We search for the biaxial strain in the (010) plane that brings the in-plane stress of Ga4GeO8 (C2/m) to -4.1 GPa within 0.4 GPa, using GFN1-xTB in tblite 0.8.0. The available runs cover -2, -1, +1 and +2 % and no settings in between.

The first run, at -1 %, gives -2.0 GPa. The current result is too high, and more stretching needs more tensile stress. The search therefore tries -2 % next and obtains -4.1 GPa. The result lies within the tolerance, which ends the search after two runs.